The aim is to find the biaxial strain in the (001) plane at which Sc2Si2O7 (C2/m) attains an effective electron mass of 2.14 mₑ, to within 0.01 mₑ. Calculations with PBE in GPAW provide the answer. We restrict the runs to 0, +1, +2 and +3 %, and no intermediate settings are computed.

A first run at 0 % returns 2.07 mₑ. The initial run, at the extreme setting, undershoots. Since nothing lies further out, the search continues inward with +1 %, which returns 2.09 mₑ. A linear estimate places the target at about +3.5 %. Taking the nearest available setting, +3 %, we obtain 2.20 mₑ. The linear estimate from the last two runs points to about +1.9 %. We run the nearest available setting, +2 %, and obtain 2.14 mₑ. This meets the target of 2.14 mₑ within the tolerance, so no further runs are needed.